The question is at which strain along [001] under uniaxial stress the uniaxial stress of ZrHfN2 (C2/m) reaches 6.305 GPa, within 1.000 GPa. It is answered by PET-MAD-S 1.6 calculations in UPET 0.3.1. Runs may be carried out at -3, -1.5, +1.5 and +3 %, and at no other settings.

At −3 %, a value of −13.515 GPa is found in the first run.

Because more stretching needs more tensile stress, a value that is too low indicates on which side the next setting should lie. The setting −1.5 % was taken and yielded −6.552 GPa.

About +1.3 % is obtained as a linear estimate from the last two runs. +1.5 % is the nearest setting available, and 6.464 GPa is found there.

Since the tolerance is satisfied, the search stops at this point, after three runs.